The target is a density of states near the Fermi level of 1.084 states/eV per atom for CoPd (Pmma), with a tolerance of 0.010 states/eV per atom. The setting to be varied is the biaxial strain in the (001) plane. All runs use LDA in GPAW. Calculations are available only at the following settings: -3, -1.5, 0, +1.5 and +3 %.

The first run, at 0 %, gives 1.104 states/eV per atom.

The result lies too high. A single run cannot tell us the direction. A second run at −1.5 % gives 1.050 states/eV per atom.

Neither −1.5 % nor 0 % gives a result within the tolerance, although the target of 1.084 states/eV per atom lies between them. No other setting lies in between. The closest result is 1.104 states/eV per atom, from 0 %. A straight line between the two points meets the target near −0.6 %.